The target is a band gap of 2.30 eV, within 0.20 eV, among 8 crystals of space group Pmn2_1. We evaluate the candidates singly with r2SCAN in VASP.

For every candidate, we know the mean atomic mass in advance, as the table shows.

| candidate | mean atomic mass (u) |
|---|---|
| Li3TaO4 | 33.22 |
| Pt2SiSn | 134.24 |
| Ge2SnPb | 117.79 |
| InHO2 | 36.96 |
| AlHO2 | 15.00 |
| Mg2GaAgSe2S2 | 56.03 |
| GaHO2 | 25.68 |
| MgZnO2 | 30.42 |

Earlier work on crystals of space group Pmn2_1 shows the band gap mostly falling as the mean atomic mass rises, so candidates with a higher mean atomic mass are expected to have a smaller band gap.

The search starts with Ge2SnPb and yields 0.00 eV. Since the value lies below the target, we choose a lower mean atomic mass and calculate Mg2GaAgSe2S2 (56.03 u), which gives 2.38 eV. This crystal is the one the search looks for, so it ends here.